For ZnHgTeSe (R3m), the aim is a mean nearest-neighbour distance of 2.562 Å, within 0.003 Å. The question is what biaxial strain in the (10-10) plane gets there, and PET-MAD-S 1.6 calculations in UPET 0.3.1 answer it. The search is confined to -4.5, -3, -1.5 and 0 %, as these are the only settings at which runs can be made.

At -4.5 %, the starting point, the result is 2.556 Å.

The result so far is too low, and physics points the way: stretching a crystal usually moves its atoms apart. Moving accordingly to -1.5 % gives 2.591 Å.

Since -4.5 % and -1.5 % bracket the target, -3 %, which lies between them, comes next. The result is 2.573 Å.

Here the search comes up empty. Results for the neighbouring settings -4.5 % and -3 % enclose the target of 2.562 Å, but both miss the tolerance. Closest is -4.5 %, at 2.556 Å, and a straight line between the two results meets the target near -4.0 %.